This search determines the strain along [010] under uniaxial stress that gives Li2TaNbO6 (C2) a volume per atom of 11.87 Å³ within 0.02 Å³. Each run is a MACE-MPA-0+D3(BJ) calculation in MACE. Only the following settings can be computed: -2, -1, 0, +1 and +2 %.

The initial run is at +1 %. It gives 12.04 Å³. The value so far is too high. Since stretching a crystal usually gives it more volume, the next setting is 0 %, which gives 11.96 Å³. A linear estimate based on the last two runs gives roughly -1.1 %. The next run uses -1 %, nearest to that, and yields 11.88 Å³. This run is within the tolerance. No further settings are tried.